Setting the lattice parameter b of Zn2BeTe3 (Imm2) by share of Zn replaced by Cd

Calculations with PBEsol in the unnamed plane-wave code were run to find the share of Zn replaced by Cd that brings the lattice parameter b of Zn2BeTe3 (Imm2) to 12.716 Å, within 0.030 Å. At present, runs can be set up at 0, 25, 50, 75 and 100 % only.

Starting at 0 %, the calculation yields 12.517 Å.

Because the opening run already used the outermost setting and came out too low, the search could move in one direction only. The next run used 25 %, with the result 12.661 Å.

Right direction, not far enough. Going further, to 50 %, gives 12.809 Å.

Here no available setting meets the tolerance. The target of 12.716 Å falls between the results for the adjacent settings 25 % and 50 %. The closest result is 12.661 Å, from 25 %. On a straight line between the two, the target would lie at about 34 %.

All runs described above are listed below in the order in which they were made.

| share replaced (%) | b (Å) |
|---|---|
| 0 | 12.517 |
| 25 | 12.661 |
| 50 | 12.809 |